# Progress on finding a wanted mean nearest-neighbour distance among crystals that contain oxygen

This report follows a search among 14 crystals that contain oxygen. The target is a mean nearest-neighbour distance of 1.722 Å within 0.020 Å, and we calculate each candidate with PBEsol in Quantum ESPRESSO 7.5. Below, we list the mean atomic mass of each candidate, available before the search.

| candidate | structure | mean atomic mass (u) |
|---|---|---|
| Zn6CdO7 | R3m | 44 |
| WMoO6 | Fm-3m | 47 |
| SrZrAl2O6 | P4/mmm | 33 |
| TaSbO4F2 | I-42m | 51 |
| BaSrIr2O6 | P4/mmm | 71 |
| Ba2SnO4 | I4/mmm | 65 |
| SiGeN2O | Cm | 29 |
| Si2GeSnO8 | P2 | 31 |
| HfSi2SnO8 | I-4m2 | 40 |
| Ba2NbSnO6 | P4/mmm | 58 |
| RbRu4O8 | I4/m | 48 |
| Ba2MnCdO4 | P4/mmm | 63 |
| SrAu2O4 | I4_1/a | 78 |
| Hf2GePbO6 | P4/mmm | 73 |

Among crystals that contain oxygen, a higher mean atomic mass mostly goes with a larger mean nearest-neighbour distance, according to earlier results. The search uses this to pick candidates.

First we calculate Ba2MnCdO4 and obtain 2.217 Å. Too high. We therefore turn to SiGeN2O, whose mean atomic mass is lower at 29 u, and obtain 1.712 Å. The result identifies this crystal as the one sought, which completes the search.